The target is a band gap of 2.570 eV, with a tolerance of 0.100 eV, and the candidates are 14 crystals that contain tin. Their band gap is calculated individually with optB86b-vdW in VASP 6.6.1. Before these calculations, the structures were relaxed with PBE. The table below gives the known mean atomic mass of every candidate.

```
candidate           mean atomic mass (u)
HgSn2Se3 (P-3m1)                  112.49
Si5GeSn2 (Pm)                      56.31
VGeSnC (Pmm2)                      63.57
SnS (Pnma)                         75.38
SiSn (I-4m2)                       73.40
Si3SnO8 (P-4)                      27.58
Si3Ge4Sn (Amm2)                    61.69
BaHfSnPbO6 (I-4)                   73.77
HfSnS4 (Imma)                      70.91
Ca2TiSnO6 (P4/mmm)                 34.27
BaTi2SnO6 (I4mm)                   44.78
Ni3Sn2Bi2 (Cm)                    118.78
SnS2O6 (Pa-3)                      30.98
SiGe2Sn (R3m)                      73.01
```

Within crystals that contain tin, those with a higher mean atomic mass have in earlier results mostly shown a smaller band gap. The next candidate is chosen with this in mind.

1. The search begins with SnS. Its band gap is 0.940 eV.
2. This is too low, so a crystal with a lower mean atomic mass is taken next: BaTi2SnO6, with a mean atomic mass of 44.78 u. It gives 1.516 eV.
3. The result falls short of the target. The next candidate is therefore Si3SnO8, whose mean atomic mass is lower at 27.58 u. Its result is 3.745 eV.
4. By a linear estimate, the target corresponds to a mean atomic mass of about 36.65 u. The candidate nearest to this, Ca2TiSnO6 at 34.27 u, yields 1.792 eV.
5. A linear estimate from the last two results puts the target near a mean atomic mass of 31.60 u. The closest remaining candidate is SnS2O6, with 30.98 u, which yields 2.056 eV.

The five runs made did not yield the wanted crystal. Its mean atomic mass is expected to lie between 27.58 u and 30.98 u, an estimate based on the results so far and on the rule that directed the search. Every untried candidate lies outside this interval. The closest value obtained was 2.056 eV, for SnS2O6.